We look for the biaxial strain in the (0001) plane at which PtSe2 (CdI2 type) has a mean nearest-neighbour distance of 2.5136 Å, within 0.0020 Å, and run PBE+D3(BJ) calculations in VASP 6.6.1 to find it. For this question, the data set offers runs at -3, -1.5, 0, +1.5 and +3 % and nowhere else.

Starting at 0 %, the calculation gives 2.5261 Å. Because the value is too high and stretching a crystal usually moves its atoms apart, the search chooses -3 % next. That run returns 2.5045 Å. Drawing a straight line through the last two results, we expect the target at about -1.7 %. The run at -1.5 %, the nearest option, yields 2.5147 Å. That matches the target of 2.5136 Å within the tolerance, and the search ends after three runs.